A crystal with a chosen density among crystals that contain gold

The goal here is to find, among 9 crystals that contain gold, one with a density of 9.23 g/cm³, within 0.20 g/cm³. Candidates were calculated one after another with LDA in GPAW.

The candidates are listed below together with their mean atomic mass, which was already available.

```
candidate          mean atomic mass (u)
LiInAuSn (F-43m)                 109.36
Li2AuBi (Heusler)                104.96
Nb3Au5 (Im-3m)                   157.95
CaAuSb (P6_3/mmc)                119.60
Au2O (Pn-3m)                     136.65
Cu2AgAuSn2 (I4mm)                111.56
Cu2Au (CdI2 type)                108.02
AuO2 (I4_1/amd)                   76.32
AuCSN (P6_3mc)                    63.76
```

Within crystals that contain gold, the mean atomic mass and the density have mostly risen together in earlier results: a higher mean atomic mass, a higher density. That helps decide where to look.

A first calculation for Li2AuBi yields a density of 10.27 g/cm³. Since the value is too high, the next candidate should have a lower mean atomic mass. That is AuO2, at 76.32 u, and it yields 9.28 g/cm³. The search is finished: this is the crystal that was sought, found after two runs.